**Adjusting biaxial strain in the (0001) plane to reach a chosen density in GaInCu2O4 (P-3m1)**

At which biaxial strain in the (0001) plane does the density of GaInCu2O4 (P-3m1) come to 6.319 g/cm³, within 0.020 g/cm³? Calculations with PBE, run in the unnamed code, are used to settle this. The available settings are -2.4, -1.2, 0, +1.2 and +2.4 %, and runs at any other setting are not possible.

The search begins at 0 %, where the calculation gives 6.092 g/cm³. The value obtained so far is too low. Because stretching a crystal usually lowers its density, the search moves to −1.2 %, which gives 6.202 g/cm³.

A linear estimate based on the last two runs gives about −2.5 %, and the run at the nearest available setting, −2.4 %, results in 6.316 g/cm³. Since the result falls inside the tolerance, the search is complete after three runs.